## Looking among crystals with the zinc-blende structure for one with a given band gap

To find a crystal among 9 crystals with the zinc-blende structure with a band gap of 1.33 eV (within 0.10 eV), I calculated candidates one at a time using LDA in VASP. All calculations start from structures already relaxed with PBE.

Each candidate's mean atomic mass is already available and listed here.

```
candidate  mean atomic mass (u)
GaP                       50.35
GaN                       41.87
BN                        12.41
GaSb                      95.74
InAs                      94.87
AlAs                      50.95
InSb                     118.29
AlN                       20.49
MgTe                      75.95
```

Going by earlier results for crystals with the zinc-blende structure, those with a higher mean atomic mass mostly have a smaller band gap. This guides which one to try. I began with InAs and got a band gap of 0.00 eV. The value falls short, so the choice falls on AlAs, which has a lower mean atomic mass of 50.95 u. It gives 1.39 eV. With that, the search is over, since this crystal meets the target within tolerance.